Among 11 crystals of space group Pmmn, the aim is to find one with a band gap of 9.22 eV, within 0.30 eV. The band gap is calculated with GLLB-SC in GPAW, one candidate at a time. All calculations start from structures that had been relaxed with PBE+D3(BJ).

The candidates and their known mean atomic masses are listed below.

```
candidate  mean atomic mass (u)
WMoS4                     68.01
HfNCl                     75.98
ZrNCl                     46.89
AlOF                      20.66
AlIO                      56.63
ZrBrN                     61.71
WMoSe4                    99.28
ZrIN                      77.38
HfBrN                     90.80
TiBrN                     47.26
AlClO                     26.14
```

Among crystals of space group Pmmn, a higher mean atomic mass mostly goes with a smaller value of the band gap, according to earlier results. The search uses this relation. The first candidate is WMoSe4. Its band gap comes out as 1.25 eV. Since the result is too low, a candidate with a lower mean atomic mass is chosen. AlClO has a mean atomic mass of 26.14 u and gives 9.34 eV. This crystal is therefore the one sought, and the search ends.